Matching a wanted shear modulus within crystals of space group Pmmm

The aim is to find, among 12 crystals of space group Pmmm, a crystal with a shear modulus of 74.83 GPa, accepted within 4.00 GPa. Each candidate is calculated separately with PET-OMat-S, using UPET. The following table gives the volume per atom of the candidates, as obtained in earlier calculations.

| candidate | volume per atom (Å³) |
|---|---|
| Hf2TiNbSi4 | 16.561 |
| Cd2Sn2TeSe3 | 27.061 |
| Y2Sc3AlN6 | 12.278 |
| TaCoCuIr | 13.604 |
| HfTa3C4 | 11.509 |
| MnFeCo3Pt3 | 12.719 |
| ErHfC4 | 10.319 |
| AlCoNiPt | 12.646 |
| CoAgPdPt | 15.054 |
| LiLaCdSb2 | 26.594 |
| Fe2CoPd | 12.754 |
| Ta2Co3Ru3 | 13.475 |

The choice of candidates is guided by earlier results for crystals of space group Pmmm: there, a larger volume per atom mostly comes with a lower shear modulus.

The first candidate is Fe2CoPd, with a calculated shear modulus of 49.58 GPa. To bring the value up, the next candidate should have a smaller volume per atom. The choice is ErHfC4, at 10.319 Å³, which gives 73.67 GPa. The search is complete after two runs, because this crystal matches the target within the tolerance.